Among 9 crystals of space group P-6, which one reaches a density of 3.9 g/cm³, within 0.2 g/cm³? Candidates are calculated one by one with PBE in the unnamed plane-wave code.

The mean atomic mass is already known for every candidate, as listed below.

| candidate | mean atomic mass (u) |
|---|---|
| La3Ga2TlPd3 | 120.0 |
| Ti6GaSiB | 44.0 |
| CaMgGeSe3 | 62.3 |
| Mn3Ni3BiP2 | 68.0 |
| Ti3Co3SiGe2 | 54.9 |
| Zr3Si3N8 | 33.6 |
| GaNi6SnP | 63.5 |
| La3Ga2In3Tl | 122.8 |
| Sr6AlGaN6 | 50.5 |

Going by earlier results for crystals of space group P-6, those with a higher mean atomic mass mostly have a higher density. This guides which one to try. A first run on La3Ga2In3Tl yields 7.4 g/cm³. That is too high, so a crystal with a lower mean atomic mass comes next: Mn3Ni3BiP2, whose mean atomic mass is 68.0 u. It gives 8.4 g/cm³. Here Mn3Ni3BiP2 breaks the rule of thumb, moving away from the target, so more than mean atomic mass matters. Since the result is above the target, I picked Zr3Si3N8, with a lower mean atomic mass of 33.6 u, and got 4.0 g/cm³. With that, the search is over, since this crystal meets the target within tolerance.